The question for Te (R-3) is this: at which pressure does its lattice parameter c come to 4.95 Å, within 0.03 Å? Calculations with HSE06 in VASP will tell us. We should keep in mind that runs are possible only at 0, 0.5, 1 and 2 GPa.

The first run, at 0 GPa, gives 5.27 Å.

We know that pressure usually shortens the lattice parameters. With the current value too high, this points us toward 0.5 GPa, and the run there gives 4.95 Å. This meets the target of 4.95 Å within the tolerance, which brings the search to an end.